### Which share of Sb replaced by As gives the target longitudinal speed of sound in AlGa5Sb6 (C222)

At which share of Sb replaced by As does the longitudinal speed of sound of AlGa5Sb6 (C222) reach 4.094 km/s, to within 0.040 km/s? Calculations with MACE-MPA-0+D3(BJ) in MACE 0.3.16 answer this. Calculations are limited to 0, 33.3, 66.7, 83.3 and 100 %.

First run at 33.3 %: the result is 4.238 km/s. That is too high, and one run does not show which way to go. A second run at 83.3 % gives 4.702 km/s. The step took the value further off. On the other side, at 0 %, the result is 4.110 km/s. This is close enough, and the search ends.